**Screening films that contain lead for a chosen electron affinity**

Which of 8 films that contain lead has an electron affinity of 3.846 eV, within 0.060 eV? The search answers this by calculating one candidate at a time with LDA in SIESTA. Atomic positions and cells were relaxed beforehand with r2SCAN.

Earlier calculations give the band gap for every candidate. They are listed below.

| candidate | crystal structure | film | band gap (eV) |
|---|---|---|---|
| Pb2TeS(11-20) | R-3m | 4.4 Å | 1.4 |
| SnPb4TeS4(11-20) | R3m | 4.2 Å | 1.3 |
| Pb2TeSe(110) | P4mm | 9.5 Å | 0.6 |
| Pb4TeSeS2(100) | C2/m | 7.0 Å | 0.4 |
| SnPb4S5(010) | Immm | 5.8 Å | 1.4 |
| MgPb3S4(10-10) | R-3m | 5.8 Å | 0.3 |
| Cd2Pb3Se5(010) | C2/m | 6.0 Å | 1.1 |
| PbClF(11-20) | P6_3/mmc | 4.3 Å | 3.9 |

For films that contain lead, earlier results link band gap and electron affinity. A higher value of one mostly comes with a lower value of the other. The choice of candidates follows this.

A first calculation for Pb2TeSe(110) yields an electron affinity of 4.280 eV.

The value is above the target. The next candidate should have a larger band gap. SnPb4TeS4(11-20) has 1.3 eV, and it gives 3.378 eV.

The last two results define a straight line. It reaches the target at a band gap of about 0.9 eV. Cd2Pb3Se5(010) is nearest among those left, at 1.1 eV, and it gives 3.818 eV.

The tolerance is met. The search ends after three runs.